Finding the share of Cs replaced by Rb at which Cs2PtCl6 (Fm-3m) reaches a wanted band gap

Using CP2K 2026.2 with PBE, we search for the share of Cs replaced by Rb at which the band gap of Cs2PtCl6 (Fm-3m) equals 1.89 eV, allowing 0.01 eV. The crystal structures were relaxed beforehand with r2SCAN. Runs can be performed at 0, 25, 50, 75 and 100 %, but not at any intermediate setting.

A first run at 100 % gives 1.80 eV. Our first choice was an extreme setting, and its result was too low. All remaining candidates therefore lie on one side, and 50 % comes next, with a result of 1.89 eV. This matches the target of 1.89 eV within the tolerance, so the search ends.